## Density of states near the Fermi level among crystals of space group Imm2 that contain nitrogen

Which of 8 crystals of space group Imm2 that contain nitrogen has a density of states near the Fermi level of 0.32 states/eV per atom, within 0.01 states/eV per atom? The density of states near the Fermi level is calculated with LAK in VASP, one candidate at a time.

Earlier calculations give the mean nearest-neighbour distance of each candidate, listed below.

```
candidate,mean nearest-neighbour distance (Å)
Zr2NbCN2,2.2612
Ta3WN2,2.1811
TiTaVN3,2.1165
Hf2NbCN2,2.2423
TiVWN3,2.0817
WMo3N2,2.1356
Al3WN2,1.9589
TiTaNbN3,2.1495
```

Earlier results show a trend for crystals of space group Imm2 that contain nitrogen. Those whose mean nearest-neighbour distance is larger mostly have a lower density of states near the Fermi level, and this guides the selection.

Candidate 1, Al3WN2, yields 0.38 states/eV per atom.

The result exceeds the target. Moving to a larger mean nearest-neighbour distance, we take TiVWN3 (2.0817 Å), which gives 0.57 states/eV per atom.

For TiVWN3, the rule of thumb fails: the result moved away from the target. The mean nearest-neighbour distance alone does not settle the matter, so the search goes on. To bring the value down, Zr2NbCN2 is chosen for its larger mean nearest-neighbour distance of 2.2612 Å. It yields 0.31 states/eV per atom.

The search therefore ends: this is the crystal sought.